# Screening crystals that contain niobium for a chosen density

The task is to find which of 12 crystals that contain niobium has a density of 7.0 g/cm³, within 0.2 g/cm³. The density is calculated for one candidate at a time, with PBE in Quantum ESPRESSO. Each candidate appears below with its known mean atomic mass.

| candidate | structure | mean atomic mass (u) |
|---|---|---|
| ZrHf2Nb2N5 | R-3m | 70 |
| TiNbO4 | Pca2_1 | 34 |
| Nb6AlSb | Pm-3 | 88 |
| Nb2SiN3 | P-3m1 | 43 |
| NbCrC2 | P-6m2 | 42 |
| MgNb2SnO8 | Amm2 | 38 |
| Zr2NbN3 | P-3m1 | 53 |
| NbWSiC | R3m | 79 |
| TaNbAl2O8 | Cm | 38 |
| Nb8AsP7 | C2 | 65 |
| Nb3Ga | Pm-3n | 87 |
| NbAlRu2 | Heusler | 81 |

For crystals that contain niobium, earlier results link mean atomic mass and density. A higher value of one mostly comes with a higher value of the other. The choice of candidates follows this.

The first run is for Zr2NbN3. It gives 7.5 g/cm³. Too high a value calls for a lower mean atomic mass. The next candidate is Nb2SiN3, at 43 u. The result is 7.2 g/cm³. The target of 7.0 g/cm³ is reached within the tolerance. This crystal is the answer, found after two runs.